**Matching a target density within crystals of space group P6_3/mmc that contain nitrogen**

Which of 11 crystals of space group P6_3/mmc that contain nitrogen reaches a density of 7.757 g/cm³? A deviation of up to 0.300 g/cm³ is accepted. The candidates are calculated one after the other, using r2SCAN in GPAW.

The following table gives each candidate with its mean atomic mass, known beforehand.

| candidate | mean atomic mass (u) |
|---|---|
| Ti2InN | 56.1 |
| MgMoN2 | 37.1 |
| ScTaN2 | 63.5 |
| WMo2N3 | 69.6 |
| MgReN2 | 59.6 |
| Mo2AlN | 58.2 |
| LuTaN2 | 96.0 |
| MgCrN2 | 26.1 |
| WN2 | 70.6 |
| YN | 51.5 |
| TiMoN2 | 43.0 |

Among crystals of space group P6_3/mmc that contain nitrogen, a higher mean atomic mass mostly goes with a higher density. Earlier results show this. The search uses it as a guide. First, MgMoN2 is tried. Its density is 6.382 g/cm³. Since the value is too low, YN follows. Its mean atomic mass of 51.5 u is higher. The calculation gives 5.002 g/cm³. Against expectation, YN moved the result away from the target. The mean atomic mass does not explain everything. Since the value is too low, WN2 follows. Its mean atomic mass of 70.6 u is higher. The calculation gives 12.360 g/cm³. By a straight line through the last two points, the target needs a mean atomic mass of about 58.7 u. Of the remaining crystals, Mo2AlN is closest with 58.2 u. It yields 7.593 g/cm³. This is the crystal looked for. The search concludes.